At which share of In replaced by Al does the density of GaIn3O6 (R3) reach 5.65 g/cm³, within 0.10 g/cm³? We answer this with PBEsol calculations in VASP 6.6.1. The available settings are 0, 33.3, 66.7 and 100 %, and no others can be used for a run.

We start at 100 % and obtain 4.63 g/cm³. The first run used a setting at one end of the range, and its value came out too low. That leaves only settings on one side, so the next run uses 33.3 %, which gives 6.44 g/cm³.

A straight line through the last two runs reaches the target at about 62 %. The nearest setting available is 66.7 %, and it gives 5.72 g/cm³. That is within the tolerance, and the search ends here.